Exercise: at which strain along [11-20] under uniaxial stress does the volume per atom of WP (WC type) reach 14.52 Å³, within 0.01 Å³? We answer this with calculations using PBE in GPAW. Only the following settings can be computed: -2, -1, 0, +1 and +2 %.

The first run is at 0 %. It gives 14.67 Å³. The value so far is too high. We know that stretching a crystal usually gives it more volume. So the next setting is −1 %, on the side this points to. It gives 14.60 Å³. A linear estimate from the last two runs gives about −2.1 %. The nearest available setting is −2 %. There we get 14.53 Å³. The target of 14.52 Å³ is reached within the tolerance. The search ends after three runs.